Our aim is to tune the pressure until the Fermi velocity of Al2FeRu (P4/mmm) equals 3.51 ×10⁵ m/s within 0.01 ×10⁵ m/s, with every step computed using PBEsol in FLEUR MaX-R8.1. It should be kept in mind that the geometries come from a prior relaxation with PBE. In answering it, we can draw only on calculations at 0, 2, 4 and 6 GPa, the settings at which runs are possible.

The search opens with a run at 0 GPa, and the result is 3.45 ×10⁵ m/s. An extreme setting was used for the first run, and the value it produced is too low. This leaves settings on one side only, and the natural next step is 2 GPa. That run gives 3.50 ×10⁵ m/s. Since this is within the tolerance, no further runs are needed, and the search ends after two runs.